## Which share of In replaced by Al sets the volume per atom of GaInN2 (R-3m) to a given value

The aim is the share of In replaced by Al at which GaInN2 (R-3m) has a volume per atom of 9.155 Å³ (tolerance 0.100 Å³). Runs were done with PBE in VASP. Only 0, 25, 75 and 100 % can be run, and nothing in between.

At 75 % the result is 9.727 Å³. That is too high, and one run does not show which direction helps, so I ran 25 % as well: 10.872 Å³. A straight-line estimate through the last two runs gives about 100 %. Running the nearest setting, 100 %, yields 9.089 Å³. This meets the target within the tolerance. Total: three runs.